The goal is a band gap of 3.1 eV, within 0.2 eV, among 10 crystals of space group I-42d. We calculate candidates one by one with LDA in GPAW. All structures come from a prior relaxation with PBEsol. Below, each candidate comes with its known mean atomic mass.

| candidate | mean atomic mass (u) |
|---|---|
| Mg2GeO4 | 26 |
| LiAlTe2 | 72 |
| Zn2SiO4 | 32 |
| GaAgO2 | 52 |
| Mg2SiO4 | 20 |
| CuInS2 | 61 |
| CdGeP2 | 62 |
| MgCN2 | 16 |
| Mg2SnO4 | 33 |
| CsInS2 | 78 |

Among crystals of space group I-42d, a higher mean atomic mass mostly goes with a smaller band gap, according to earlier results. This guides which candidate we try. Our first calculation, for MgCN2, yields 4.0 eV. Too high, so we pick Mg2GeO4, with a higher mean atomic mass of 26 u, and get 3.2 eV. The search therefore ends with this crystal as the one we are looking for.